**Matching a required minimum direct gap within a set of crystals that contain antimony**

This search looked for a crystal among 8 crystals that contain antimony whose minimum direct gap was 0.29 eV to within 0.03 eV. Each candidate was calculated separately with LDA in PySCF 2.15.1. Before these calculations, the structures had been relaxed with r2SCAN+D3(BJ).

The candidates and their known mean atomic mass were as follows.

```
candidate    structure  mean atomic mass (u)
BiSbTe3            R3m                   143
AgSbP2Se6           C2                    77
SbAsI3Cl3           P3                    85
Bi2Sb2Te5Se        R3m                   138
Sb4Te2Se3S          Cm                   101
InSbSe3            R3m                    95
BiSbTe3           C2/m                   143
Sb4Se3S3        Pmc2_1                    82
```

The choice was guided by earlier results for crystals that contain antimony: in most of them, a higher mean atomic mass came with a smaller minimum direct gap.

Sb4Se3S3 was calculated first and gave 0.91 eV.

To bring the value down toward the target, Sb4Te2Se3S was taken next for its higher mean atomic mass of 101 u. The result was 0.53 eV.

Being too high, the value called for a crystal with a higher mean atomic mass. Bi2Sb2Te5Se, at 138 u, was chosen and gave 0.24 eV.

Outcome of the search: no match. Following the results and the rule used to choose candidates, the mean atomic mass of the wanted crystal was expected to lie between 101 u and 138 u. No untried candidate was in that window. The closest value, 0.24 eV, came from Bi2Sb2Te5Se.